# Search over biaxial strain in the (100) plane for a given in-plane stress of SiGe2SnO8 (C2)

The runs below seek the biaxial strain in the (100) plane at which SiGe2SnO8 (C2) has an in-plane stress of -0.919 GPa, within 0.100 GPa. All of them were carried out with PBEsol in Quantum ESPRESSO. Calculations in this data set can be run only at -3, -1.5, +1.5 and +3 %, and no intermediate settings are available.

A first calculation at -3 % returns -1.177 GPa.

The value so far was too low, and since more stretching needs more tensile stress, the search moved to -1.5 %, which gave -0.578 GPa. Between the neighbouring settings -3 % and -1.5 % the result passes the target of -0.919 GPa, but neither of them lands within the tolerance, and no setting satisfies the search. The nearest result belongs to -3 %, with -1.177 GPa. Interpolating linearly between the two gives an estimate of about -2.4 %.